**V3Co (Pm-3n): biaxial strain in the (110) plane required for a target volume per atom**

We seek the biaxial strain in the (110) plane at which the volume per atom of V3Co (Pm-3n) reaches 12.391 Å³ within 0.030 Å³, using calculations with PET-OMat-S in UPET 0.3.1. Runs exist for -2, -1, 0, +1 and +2 % and for no other setting.

Starting at 0 %, the result is 12.546 Å³.

As stretching a crystal usually gives it more volume and the result so far is too high, the search moves to −2 %, giving 12.255 Å³.

A linear estimate from the last two runs puts the target at about −1.1 %. The nearest setting available is −1 %, which gives 12.402 Å³.

This meets the target within tolerance, which ends the search.

All runs described above are listed below in the order in which they were performed.

| strain (%) | volume per atom (Å³) |
|---|---|
| 0 | 12.546 |
| −2 | 12.255 |
| −1 | 12.402 |